Calculations with MACE-MPA-0 (MACE 0.3.16) were used to establish which biaxial strain in the (001) plane brings the in-plane stress of IrO2 (rutile) to 2.665 GPa, with a tolerance of 0.600 GPa. At -1.5, -0.75, +0.75 and +1.5 %, and at no other setting, runs could be performed.

Starting at +1.5 %, the calculation yields 5.327 GPa. The value obtained so far is too high. Since more stretching needs more tensile stress, the next run uses +0.75 %, which gives 2.763 GPa. This lies within the tolerance, so the search ends here.